### Which of the crystals of the Cu3Au type that contain platinum has the Young's modulus I was after

Which of 11 crystals of the Cu3Au type that contain platinum has a Young's modulus of 257 GPa, within 7 GPa? I worked through them one at a time with PBEsol calculations in VASP 6.6.1.

From earlier calculations I already had the volume per atom of each candidate:

| candidate | volume per atom (Å³) |
|---|---|
| LiPt3 | 14.010 |
| TaPt3 | 15.418 |
| Co3Pt | 11.708 |
| NbPt3 | 15.399 |
| VPt3 | 14.471 |
| Ni3Pt | 11.663 |
| ThPt3 | 18.266 |
| Pt3Rh | 14.632 |
| PtIr3 | 14.306 |
| Pt3Pb | 16.832 |
| Pt3Ir | 14.777 |

For crystals of the Cu3Au type that contain platinum, earlier results show that those with a larger volume per atom mostly have a lower Young's modulus, so I used that to guide the choice. The first candidate is Ni3Pt, and its Young's modulus comes out as 268 GPa. This is too high, so a crystal with a larger volume per atom is next: Co3Pt, with 11.708 Å³. It gives 292 GPa. That result for Co3Pt goes against the trend, so the volume per atom alone doesn't decide it. I continued from this point. With the value too high, the next candidate is LiPt3, with a larger volume per atom (14.010 Å³). It yields 255 GPa. So this crystal is the answer, after three runs.